The target is an ionisation energy of 8.1 eV, with a tolerance of 0.1 eV, and the candidates are 11 films that contain tin. Their ionisation energy is calculated one by one with LDA in VASP. Before these calculations, the structures were relaxed with a different method, r2SCAN.

The band gap of each candidate, known from earlier calculations, is listed in the table below.

| candidate | crystal structure | film | band gap (eV) |
|---|---|---|---|
| SnPbTe2(110) | P4/mmm | 12.7 Å | 0.7 |
| Rb2SnBr6(111) | Fm-3m | 18.4 Å | 1.3 |
| SnSeS(110) | Imma | 10.6 Å | 0.5 |
| HfSnO4(110) | I4_1md | 4.8 Å | 2.3 |
| Ge2SnO6(001) | C2/c | 5.3 Å | 1.2 |
| SnSiO4(110) | C222_1 | 15.4 Å | 2.6 |
| CdSnAs2(11-20) | R-3m | 4.0 Å | 1.2 |
| Sr2TiSnO6(100) | I4/m | 11.2 Å | 2.7 |
| Si3Sn(110) | C2/m | 11.6 Å, H-capped | 1.1 |
| HfSnS4(110) | Imma | 10.3 Å | 1.1 |
| Sn3TeSe2(100) | Immm | 4.4 Å | 0.7 |

Earlier results suggest a useful rule for films that contain tin: where the band gap is larger, the ionisation energy is mostly higher as well. The search followed this rule in choosing candidates.

The first candidate is SnSeS(110), and its ionisation energy comes out as 6.0 eV. This is too low, so a crystal with a larger band gap is tried next: Rb2SnBr6(111), whose band gap is 1.3 eV. It gives 6.5 eV. Since the result lies below the target, the next candidate should have a larger band gap. This is HfSnO4(110), with 2.3 eV, and its calculation gives 8.1 eV. This value meets the target within the tolerance, so this crystal is the one being looked for.